Using EAM in LAMMPS, we look for the biaxial strain in the (110) plane that gives TiAg (P4/nmm) a volume per atom of 17.77 Å³, within 0.01 Å³. Only a discrete set of settings can be examined here, namely -0.8, 0, +0.8 and +1.6 %.

Starting at 0 %, we find 17.70 Å³. The value so far is too low. Since stretching a crystal usually gives it more volume, the next setting lies on the side that corrects this, and it is +0.8 %. It gives 17.77 Å³. That is within the tolerance, and the search stops here.